At what biaxial strain in the (001) plane does the band gap of Y2SiGeO7 (Cm) come to 4.28 eV, within 0.01 eV? I answered this with PBEsol calculations in VASP. In practice, runs were possible at the following settings and no others: -1, 0, +1 and +2 %.

I started at +1 %, which gives 4.37 eV. The result is too high, and a second point is needed to know which way to go. At 0 % the value is 4.45 eV. The last two runs, joined by a straight line, point to about +2.1 %. At +2 %, the closest setting to that, the value is 4.28 eV. Since this is within the tolerance, the search stopped at this point, having taken three runs.